Which of 11 crystals that contain yttrium has a density of 7.739 g/cm³, within 0.400 g/cm³? The density is calculated for one candidate at a time, with WC in GPAW. The candidates and their known mean atomic mass are as follows.

| candidate | mean atomic mass (u) |
|---|---|
| YPbBi2 (P4/mmm) | 178.5 |
| YSc2N3 (P-3m1) | 36.8 |
| LaYGa2O6 (R32) | 46.3 |
| Y2AlInN4 (Pmm2) | 47.0 |
| YIn2N3 (P-3m1) | 60.1 |
| LaYAl2O6 (P4/mmm) | 37.8 |
| YPt2 (cubic Laves) | 159.7 |
| YIr2 (cubic Laves) | 157.8 |
| Y2GaInN4 (P-42m) | 52.3 |
| YGa2N3 (Immm) | 45.1 |
| YAl2N3 (P-3m1) | 30.8 |

Among crystals that contain yttrium, a higher mean atomic mass has mostly been found together with a higher density in earlier results. The search makes use of this.

1. For YAl2N3, taken first, the result is 4.968 g/cm³.
2. The result falls short of the target. The next candidate therefore has a higher mean atomic mass: YIn2N3 (60.1 u), which gives 7.625 g/cm³.

Since this is within the tolerance, this crystal is the one that was looked for.